The task is to find, among 13 films that contain selenium, a crystal whose ionisation energy is 5.135 eV within 0.050 eV. The calculations use PBEsol in GPAW 26.7.0. They are done one candidate at a time. Previous calculations already give one property for each candidate. That property is the mean nearest-neighbour distance. The table shows it.

```
candidate,crystal structure,film,mean nearest-neighbour distance (Å)
ZnSe(11-20),wurtzite,11.9 Å,2.40
MgZnSe2(110),I-42d,4.1 Å,2.40
ScCuSe2(110),I-42d,4.0 Å,2.42
SnPbSeS(11-20),R3m,6.3 Å,2.64
Ge2TeSe(11-20),R3m,4.1 Å,2.62
Zn2BeSeS2(010),Imm2,16.7 Å,2.19
Mg2SeS(010),Pmmn,16.0 Å,2.60
Zn5Te4Se(100),Imm2,4.2 Å,2.48
ZnCdTeSe(11-20),P3m1,4.3 Å,2.47
Ga2Se3(10-11),R-3c,8.0 Å,2.48
GaAgTeSe(010),Cc,12.9 Å,2.52
Pb6SeS5(10-10),P-3m1,10.9 Å,2.75
RbBSe3(001),P2_1/c,5.9 Å,2.27
```

The trend holds within films that contain selenium. Earlier results link a larger mean nearest-neighbour distance to a lower ionisation energy in most cases. So the mean nearest-neighbour distance guides the choice.

First candidate: Zn5Te4Se(100), with an ionisation energy of 5.448 eV.

The result is too high. Mg2SeS(010) has a larger mean nearest-neighbour distance, namely 2.60 Å. It comes out at 5.018 eV.

Drawing a straight line through the last two results gives about 2.57 Å for the mean nearest-neighbour distance. Of those left, GaAgTeSe(010) (2.52 Å) is nearest: 5.337 eV.

The search ends here without a match. From the results so far and the rule that guided the search, the wanted crystal should have a mean nearest-neighbour distance between 2.52 Å and 2.60 Å. None of the untried candidates has a mean nearest-neighbour distance in that range. The closest result was that of Mg2SeS(010), at 5.018 eV.